This search covers 8 point defects in crystals that contain selenium. The target is a change in volume per atom of 0.7 %, within 0.1 %, and each candidate gets its own r2SCAN+D3(BJ) run in VASP. Here is the distance to the site's neighbours of each candidate, taken from earlier calculations.

| candidate | crystal structure | defect | mean distance to neighbours (Å) |
|---|---|---|---|
| MoSeS | P6_3mc | Bi-doped, cell of 24 atoms | 2.680 |
| HfSnSe4 | P-3m1 | Ga-doped, cell of 36 atoms | 2.614 |
| Hf4TeSe7 | P3m1 | 4.76% Cl | 2.678 |
| W2Mo2Se3S5 | P3m1 | Sb-doped, cell of 36 atoms | 2.741 |
| Ga4In2Se3S3 | Cm | 12.5% Si | 2.329 |
| W2TeSeS2 | P3m1 | Nb-doped, cell of 24 atoms | 2.589 |
| GaTlTeSe | R3m | Br-doped, cell of 28 atoms | 2.695 |
| W4Te3Se5 | P3m1 | 20% P | 2.393 |

Earlier results show a trend for point defects in crystals that contain selenium. A larger distance to the site's neighbours usually comes with a larger change in volume per atom. We choose candidates with this in mind.

First candidate: W4Te3Se5 with 20% P, with -1.2 %. Since the result is too low, the next candidate has a larger distance to the site's neighbours: Nb-doped W2TeSeS2, at 2.589 Å, giving 0.7 %. This crystal is the one we were looking for.